## Matching a target density of states near the Fermi level across crystals of four elements

The goal is a density of states near the Fermi level of 0.11 states/eV per atom, within 0.01 states/eV per atom, among 11 crystals of four elements. We calculate candidates one by one with PBE+SOC in SIESTA. A relaxation with PBE provides the crystal structures for these calculations.

For each candidate we already know the mean atomic mass, as listed below.

```
candidate,structure,mean atomic mass (u)
Sc2AlGaAs4,P4/mmm,61
Sc2AlGaP4,P4/mmm,39
K2HgSnCl6,P4/mmm,61
Ba3Hg3As2P,P-6,133
InCdAgSb2,Cmc2_1,116
Sr3Hg3As2P,P-6,116
Sc2AlGaSb4,P4/mmm,84
ZrHf4C2N3,Imm2,87
Ca3Hg3As2P,P-6,100
GaBPN,Pm,31
AlBPN,Pm,21
```

We choose candidates using a trend from earlier results for crystals of four elements: where the mean atomic mass is higher, the density of states near the Fermi level is mostly higher.

1. First comes ZrHf4C2N3, with a result of 0.27 states/eV per atom.
2. Too high, so we pick Sc2AlGaAs4, with a lower mean atomic mass of 61 u, and get 0.33 states/eV per atom.
3. The result for Sc2AlGaAs4 moves away from the target, against the rule of thumb, so the mean atomic mass does not decide everything. Since the value is too high, we try AlBPN, which has a lower mean atomic mass (21 u). It gives 0.11 states/eV per atom.

This crystal matches the target of 0.11 states/eV per atom, and the search ends.